Which share of C replaced by P brings the distance to the site's neighbours of TiTaNbC3 (P3m1) to 2.201 Å, within 0.020 Å? The answer is sought with PBEsol in VASP 6.6.1. Calculations are available only at the following settings: 0, 3.7, 8.33 and 16.67 %.

A first calculation at 3.7 % yields 2.367 Å. The result exceeds the target. A second run at 0 %, needed to find the direction, yields 2.195 Å. This lies within the tolerance of the target, so the search ends after two runs.